We're looking through 10 films with (100) faces that contain silicon for a work function of 4.363 eV, with a tolerance of 0.050 eV. The work function of each candidate is calculated with PBEsol in the unnamed plane-wave code as we go. Earlier calculations have the mean nearest-neighbour distance for all the candidates, listed below.

| candidate | crystal structure | film | mean nearest-neighbour distance (Å) |
|---|---|---|---|
| TiSi2(100) | Cmcm | 5.3 Å | 2.50 |
| TaW2Si6(100) | C2/m | 7.9 Å | 2.55 |
| VReSi4(100) | C2/m | 11.5 Å | 2.51 |
| NiPtSiGe(100) | Pmn2_1 | 7.1 Å | 2.33 |
| TiTaSi2Ge2(100) | C2 | 8.5 Å | 2.56 |
| ZrTi2Si3(100) | – | 11 Å, Zr at the surface | 2.65 |
| VReSi2Sn2(100) | – | 8 Å, Sn at the surface | 2.65 |
| Pt4SiGe(100) | C2/m | 13.3 Å | 2.43 |
| W2MoSi6(100) | C2/m | 3.9 Å | 2.44 |
| BaSi(100) | Cmcm | 12.3 Å | 2.88 |

Earlier results for films with (100) faces that contain silicon show that those with a larger mean nearest-neighbour distance mostly have a smaller work function, so we use that to choose.

Our first calculation is for TiSi2(100), which comes to 4.427 eV. That is too high, so a crystal with a larger mean nearest-neighbour distance comes next: VReSi4(100), with a mean nearest-neighbour distance of 2.51 Å. It gives 4.494 eV. That didn't go as expected. With VReSi4(100) we landed further from the target, so clearly the mean nearest-neighbour distance isn't all that matters. With the result above the target, TaW2Si6(100) is calculated next, as its mean nearest-neighbour distance of 2.55 Å is larger. This yields 4.344 eV. So the search is over, since this crystal is the one being looked for.